The question is which of 11 sheets that contain sulfur has an energy above the bulk of 0.390 J/m², to within 0.007 J/m². Candidates are calculated one after the other with vdW-DF-C09 in SIESTA.

Previous calculations have determined the mean nearest-neighbour distance of all candidates. The table gives these results.

| candidate | form | mean nearest-neighbour distance (Å) |
|---|---|---|
| Sn3Se2S4 | single layer | 2.63 |
| SnSeS | single layer | 2.66 |
| Al2Ge2S5 | single layer | 2.52 |
| YBi2SbS6 | 2 layers | 2.70 |
| TaSeS | 4 layers | 2.51 |
| ZrHf2S6 | single layer | 2.54 |
| InS | 4 layers | 2.55 |
| LuVS6 | 2 layers | 2.30 |
| TaS2 | single layer | 2.47 |
| ZrHf2Se3S3 | 3 layers | 2.58 |
| WMoTe2S2 | single layer | 2.53 |

Earlier results for sheets that contain sulfur show that the mean nearest-neighbour distance and the energy above the bulk mostly move in opposite directions. This trend guides the choice of candidates.

1. The calculation begins with Al2Ge2S5 and yields 0.426 J/m².
2. The target lies below this value. The next crystal should have a larger mean nearest-neighbour distance, and InS, at 2.55 Å, is chosen. Its result is 0.390 J/m².

This crystal meets the target of 0.390 J/m² within the tolerance. Two runs were needed in total.